## Selecting one of the crystals that contain indium by band gap

I looked among 12 crystals that contain indium for a band gap of 3.16 eV, within 0.05 eV. The band gap was calculated for one candidate after another, with LDA in VASP. The crystal structures come from an earlier relaxation with r2SCAN. The known mean atomic mass of the candidates is as follows.

| candidate | mean atomic mass (u) |
|---|---|
| InNiPdSb (Pmn2_1) | 100.4 |
| GaIn3O6 (R3) | 51.0 |
| ZnIn2S4 (Ama2) | 60.5 |
| Sc2InN3 (P-3m1) | 41.1 |
| Al2GaIn2P5 (R3m) | 50.8 |
| GaIn2P3 (P3m1) | 65.4 |
| In5Sb2P3 (R3m) | 91.1 |
| ScInO3 (R-3) | 41.6 |
| ScInN2 (C2/m) | 46.9 |
| MgIn2SnO6 (P-6m2) | 46.9 |
| InAgS2 (Pna2_1) | 71.7 |
| GaIn2Sb3 (P3m1) | 110.8 |

For crystals that contain indium, earlier results indicate that a higher mean atomic mass mostly goes with a smaller value of band gap, and I chose the candidates with this in mind.

The first candidate is InAgS2, and its band gap comes out as 0.36 eV. Too low, so I looked for a lower mean atomic mass and took ScInO3 (41.6 u). The result is 3.16 eV. So this is the crystal that the search was meant to find, reached after two runs.